### Determination of the biaxial strain in the (0001) plane at which WC (WC type) attains a target in-plane stress

To locate the biaxial strain in the (0001) plane giving an in-plane stress of 9.1 GPa (within 0.9 GPa) for WC (WC type), a series of PBEsol calculations was run in GPAW 26.7.0. The grid of settings comprised -1, -0.5, +0.5 and +1 % only.

The search began at +0.5 %, where the value was 4.5 GPa. The result was too low. It is known that more stretching needs more tensile stress. The search therefore moved to +1 %, and this run gave 8.7 GPa. The result met the target of 9.1 GPa within the tolerance, so no further runs were made.